The question here is at which biaxial strain in the (0001) plane the electronic permittivity of AlGa2InO6 (R3) reaches 4.139, within 0.010. I answered it with PBEsol calculations in VASP 6.6.1. Keep in mind that we can run it at -2.4, -1.2, 0, +1.2 and +2.4 %, and at no other setting.

The first setting tried was 0 %, and it gave 4.257. That is too high, and from one run alone it isn't clear which way to go, so the second run was at +2.4 %. It gave 4.423. Drawing a straight line through the last two results puts the target at roughly -1.7 %. The closest setting I could use was -1.2 %, and it gave 4.195. Going by a straight line through the last two points, the target should be reached near -2.1 %. The nearest available setting, -2.4 %, gave 4.144. That meets the target within the tolerance, so there was no need to go further. In all, the search used four runs.